Which of 8 films that contain sulfur has an electron affinity of 3.6 eV, within 0.1 eV? We calculate the electron affinity for one candidate at a time, with MS2 in VASP. We did not relax the structures again. They had been relaxed with PBEsol before. The band gap of every candidate is known from earlier calculations. Here they are.

| candidate | crystal structure | film | band gap (eV) |
|---|---|---|---|
| Pb5SeS4(11-20) | R-3m | 8.4 Å | 1.39 |
| SiS2(110) | I-42d | 13.3 Å | 2.77 |
| MgS(001) | rock salt | 12.9 Å | 3.28 |
| Cd3Se2S(10-10) | – | 11 Å, S at the surface | 1.59 |
| K4SeC4S3N4(010) | – | 13 Å, Se at the surface | 4.48 |
| KLiZnS2(100) | I-4m2 | 7.8 Å | 3.13 |
| Sn2SeS(11-20) | R-3m | 4.1 Å | 1.39 |
| GePbSeS(110) | Pmn2_1 | 7.6 Å | 0.74 |

Earlier results hold a useful hint for films that contain sulfur. Those with a larger band gap tend to have a smaller electron affinity. So the band gap guides the search.

We start with Pb5SeS4(11-20). The result is 3.3 eV. This lies below the target. So we move to a smaller band gap. GePbSeS(110) has 0.74 eV and gives 3.6 eV. It is within the tolerance, so the search ends with this crystal.